This search looks for the pressure that gives GaAs (wurtzite) a lattice parameter c of 6.5143 Å, within 0.0070 Å. Each run is a calculation with PBE in the unnamed plane-wave code. Runs were possible at a fixed set of values, namely 0, 1.5, 3, 4.5 and 6 GPa.

At 0 GPa, the first calculation yields 6.6722 Å. So far the value is too high. Physics tells us that pressure usually shortens the lattice parameters. That points the search toward 1.5 GPa. The run there gives 6.6218 Å. Drawing a straight line through the last two results points to about 4.7 GPa. The closest setting we can use is 4.5 GPa. It gives 6.5362 Å. The step helped, but it fell short. We go further, to 6 GPa. There the value is 6.4992 Å. The target of 6.5143 Å sits between two neighbouring settings, 4.5 GPa and 6 GPa. Both results stay outside the tolerance. So the search ends without a hit. The closest result belongs to 6 GPa: 6.4992 Å. A straight line between the two points meets the target at about 5.4 GPa.